Question: which of 12 crystals of space group P4/nmm has a minimum optical phonon frequency of 88 cm⁻¹, within 3 cm⁻¹? Minimum optical phonon frequency was calculated one candidate at a time with MACE-MPA-0 in MACE.

For reference, here is the bulk modulus of every candidate, taken from earlier calculations:

| candidate | bulk modulus (GPa) |
|---|---|
| SmAuSi | 84.18 |
| LiNdSO | 76.57 |
| Ta2Ni3 | 178.07 |
| FeAgAs | 109.83 |
| TiVAs | 127.21 |
| TiNiSi | 160.88 |
| CoAg | 108.75 |
| TiWSi4 | 188.28 |
| BaIrGe | 26.59 |
| KLaGeO4 | 99.49 |
| TaSiP | 154.33 |
| HfTiC2 | 245.04 |

Earlier results for crystals of space group P4/nmm show that those with a higher bulk modulus mostly have a higher minimum optical phonon frequency. That guides the choice here.

I started with BaIrGe. Result: 55 cm⁻¹.

That is below target. Next is SmAuSi, with a higher bulk modulus of 84.18 GPa. Result: 60 cm⁻¹.

Since the value is too low, a higher bulk modulus is needed. TiVAs, with 127.21 GPa, gives 77 cm⁻¹.

A straight line through the last two results puts the target at a bulk modulus of about 155.05 GPa. The closest remaining candidate is TaSiP (154.33 GPa), which gives 88 cm⁻¹.

That is close enough to 88 cm⁻¹ to be within the tolerance, so this crystal is the one sought.